We sought the biaxial strain in the (10-10) plane at which the density of Hf (hcp) reaches 13.00 g/cm³, within 0.03 g/cm³, using PBE calculations in CP2K. The accessible settings are restricted to -1.5, -0.75, 0, +0.75 and +1.5 %.

The starting point was 0 %, which gave 13.13 g/cm³.

So far the result is too high. It is known that stretching a crystal usually lowers its density. The search therefore moves to +0.75 %. There the value is 13.00 g/cm³. This meets the tolerance. In total, the search required two runs.